# Adjusting the volume per atom of MgZnSeS (R3m) by varying the biaxial strain in the (10-10) plane

The question is at which biaxial strain in the (10-10) plane the volume per atom of MgZnSeS (R3m) reaches 22.64 Å³, within 0.05 Å³. Calculations with PBEsol in GPAW provide the answer. Calculations are available only at -2, -1, 0, +1 and +2 %, so the search is confined to these settings.

The search begins at +1 %, where the value is 22.75 Å³. Because stretching a crystal usually gives it more volume, a result that is too high points to the side of the range where -1 % lies, and the run at that setting gave 22.27 Å³. Since the target falls between the values obtained at -1 % and +1 %, the setting 0 % is tried next, yielding 22.51 Å³. Between 0 % and +1 %, two adjacent settings among those available, the result passes through the target of 22.64 Å³ without either one falling within the tolerance. Of these, +1 % is closer, at 22.75 Å³, and linear interpolation suggests the target would be met at about +0.5 %.